The work function of Co (fcc) was to be brought to 4.231 eV, within 0.004 eV, by choosing the thickness of a film with (001) faces. Each run used revPBE in SIESTA. Structure relaxation had been done earlier with PBEsol. Runs were possible only at 5.2, 8.7, 12.1 and 15.6 Å.

At 12.1 Å, the first run gave 4.222 eV. Since the result was too low and the direction was not yet known, a run at 5.2 Å was added. It returned 4.312 eV. Results at 5.2 Å and 12.1 Å lay above and below the target, so 8.7 Å was chosen next, giving 4.233 eV. The tolerance was met at this point, and the search for 4.231 eV was complete.